## Finding the shear strain between [001] and [110] at which MoSO (half-Heusler) reaches a given mean nearest-neighbour distance

Calculations with PBE in VASP are used to find the shear strain between [001] and [110] that brings the mean nearest-neighbour distance of MoSO (half-Heusler) to 2.362 Å, within 0.004 Å. Calculations are available only at the following settings: 0, +1.8, +3.6 and +5.4 %.

The first run, at 0 %, gives 2.393 Å. A value that is too high at an extreme setting leaves one direction open. The search moves to +3.6 %, which gives 2.354 Å. Between 0 % and +3.6 % the target is crossed, so +1.8 % is tried next, with a result of 2.374 Å. The target of 2.362 Å falls between the results for +1.8 % and +3.6 %, which are neighbours among the available settings. Neither result is within the tolerance, so the search ends without a match. The nearest value, 2.354 Å, comes from +3.6 %, and linear interpolation places the target at about +2.9 %.